Locating a wanted density among crystals that contain selenium

The task is to find, among 14 crystals that contain selenium, a crystal whose density lies within 0.200 g/cm³ of 3.812 g/cm³. Candidates are calculated one after the other with r2SCAN in VASP.

For every candidate, the mean atomic mass is known in advance. The values are as follows.

| candidate | structure | mean atomic mass (u) |
|---|---|---|
| SnSe | P4mm | 98.8 |
| LaSe | rock salt | 108.9 |
| InSe2 | P4/nmm | 90.9 |
| Ag2HgSiSe4 | I-4 | 95.0 |
| CdSe | wurtzite | 95.7 |
| InSe | P-6m2 | 96.9 |
| KScSe2 | P4/nmm | 60.5 |
| WSe | rock salt | 131.4 |
| Cu2ZnSnSe4 | I-42m | 78.4 |
| SnSe2 | P6_3/mmc | 92.2 |
| PbSe | zinc blende | 143.1 |
| PbSe | CsCl type | 143.1 |
| TiSe | zinc blende | 63.4 |
| BiSe2 | P6_3/mmc | 122.3 |

Earlier results for crystals that contain selenium show that those with a higher mean atomic mass mostly have a higher density. This guides the choice of the next candidate.

The first result is that of BiSe2: 7.115 g/cm³. The result lies above the target. The next candidate therefore has a lower mean atomic mass: TiSe, at 63.4 u, which gives 4.485 g/cm³. With the value too high, a candidate with a lower mean atomic mass follows. KScSe2, whose mean atomic mass is 60.5 u, gives 3.778 g/cm³. The search ends here, as this crystal is the one that was looked for.